The aim is to find the biaxial strain in the (0001) plane at which BiTe (P-3m1) has a volume per atom of 34.058 Å³, within 0.050 Å³. Each run is a PBE+D3(BJ) calculation in VASP. No settings other than -1.6, -0.8, 0, +0.8 and +1.6 % can be run.

The first run, at +1.6 %, gives 34.155 Å³.

Stretching a crystal usually gives it more volume. With the value too high, +0.8 % is the next setting, and it yields 33.925 Å³. The target, 34.058 Å³, lies between the results for +0.8 % and +1.6 %, which are adjacent settings. Both miss the tolerance. Closest: +1.6 % (34.155 Å³). A straight line between the two points gives about +1.26 %.